Which biaxial strain in the (001) plane gives Ba2SnO4 (I4/mmm) the wanted maximum zone-centre phonon frequency without LO shift

At which biaxial strain in the (001) plane does the maximum zone-centre phonon frequency without LO shift of Ba2SnO4 (I4/mmm) come to 652.5 cm⁻¹, within 6.0 cm⁻¹? This was answered with CHGNet 0.3.0+D3(BJ) calculations in the chgnet package. Runs were possible only at -3.6, -2.4, -1.2 and 0 %.

The first run, at 0 %, gave 534.3 cm⁻¹.

Since the opening run sat at the edge of the available settings and came out too low, only one direction was left to search. -2.4 % followed and returned 633.9 cm⁻¹.

Since the last step had not gone far enough, the search continued to -3.6 %, which gave 655.0 cm⁻¹.

The tolerance was met at this point, and the search for 652.5 cm⁻¹ was complete.

Interpolated between runs, the setting for exactly 652.5 cm⁻¹ was about -3.46 %.